For Si2GeSnO8 (Immm), the aim is a volume per atom of 9.08 Å³ within 0.02 Å³. The pressure is varied, and each setting is calculated with PBEsol in VASP. We were able to run the calculations at 0, 3, 6, 9 and 12 GPa, and at no other settings.

At 0 GPa, the starting point, the result is 9.31 Å³. With the value too high, the choice of the next setting follows from the fact that pressure lowers the volume per atom. Accordingly, 3 GPa is tried next, and it yields 9.20 Å³. Based on a linear estimate through the last two runs, the target should lie at about 6.3 GPa. At 6 GPa, the nearest available setting, the result is 9.09 Å³. The result is close enough to the target of 9.08 Å³, and the search stops after three runs.

The runs are gathered below in the order they were performed.

```
pressure (GPa)  volume per atom (Å³)
0                               9.31
3                               9.20
6                               9.09
```